To determine the strain along [100] under uniaxial stress at which LiAg3Br2Cl2 (P4mm) attains a band gap of 0.784 eV, within 0.005 eV, a series of PBE calculations was carried out in GPAW. Calculations are available only at -2, -1, 0, +1 and +2 %, so the search is confined to these settings.

At 0 %, the initial run yields 0.846 eV. This is too high, and a single run does not show in which direction to move, so a second calculation is made at +2 %. It gives 0.880 eV. The value moved away from the target, and the search therefore turns to −1 %, on the opposite side, yielding 0.813 eV. According to a linear estimate from the last two runs, the target lies near −2.3 %. At −2 %, the nearest setting available, the calculation yields 0.783 eV. This lies within the tolerance, and the search ended there.